To find the strain along [001] under uniaxial stress giving Sr2NbRuO6 (P4/mmm) a maximum atomic spin moment of 0.46 μB (tolerance 0.02 μB), a series of PBE calculations was run in SIESTA. Structures were taken from a prior relaxation with PBEsol. Settings other than -2, -1, 0, +1 and +2 % cannot be run.

A first calculation at 0 % yields 0.36 μB. Too low. With a single point the direction is undetermined, so +1 % is tried next and gives 0.46 μB. The result is within the tolerance, so no further runs are needed. Total: two runs.